Suppose we want the lattice parameter b of Mg5ZnO6 (C2/m) to be 3.27 Å, within 0.02 Å. At which share of Mg replaced by Cd does this happen? We find out through calculations with PBE, run in VASP. Only 0, 40, 60, 80 and 100 % are available as settings for the runs, and any answer must be chosen from among them.

A first run at 0 % gives us 3.02 Å.

Since the first run sat at the edge of the available settings and its value was too low, all remaining candidates lie on one side. Of these, 40 % comes next, and it gives 3.15 Å.

From a linear estimate based on the latest two runs, the target should be reached at about 77 %. We choose 80 % as the nearest setting and obtain 3.27 Å.

The result lies within the tolerance, which means the search is finished. Reaching 3.27 Å took three runs.